Using RPBE in VASP, we calculate the effective electron mass of 13 crystals of four elements one by one until we find an effective electron mass of 0.33 mₑ within 0.03 mₑ. The structures used here were not relaxed with the same method: they had been relaxed with PBE beforehand.

Previous calculations have already given the band gap of all candidates, summarised below.

| candidate | band gap (eV) |
|---|---|
| Sr3MgNb2O9 (P-3m1) | 2.783 |
| Sc2AlInN4 (Cm) | 1.356 |
| YScInN3 (Cmcm) | 0.990 |
| Ba2ZrSnO6 (Fm-3m) | 3.745 |
| Al2Ga6P7N (Pm) | 0.827 |
| BaCaTi2O6 (P4/mmm) | 1.801 |
| YSc2In2N5 (R3m) | 1.297 |
| BaZrAl2O6 (R32) | 3.097 |
| Na2Bi2TeS3 (Cm) | 1.211 |
| SiGe4SnN8 (I-4) | 1.461 |
| Cs4RbCa2As3 (I4/mmm) | 0.414 |
| Ba2TaAlO6 (Fm-3m) | 3.584 |
| ZnCdHg4Te6 (C2) | 0.725 |

Among crystals of four elements, a larger band gap has so far mostly gone with a larger effective electron mass. This guides the choice of the next candidate. The first calculation, for YScInN3, gives 0.41 mₑ. The value exceeds the target, so ZnCdHg4Te6, with a smaller band gap of 0.725 eV, comes next and gives 0.34 mₑ. That makes it the crystal we set out to find.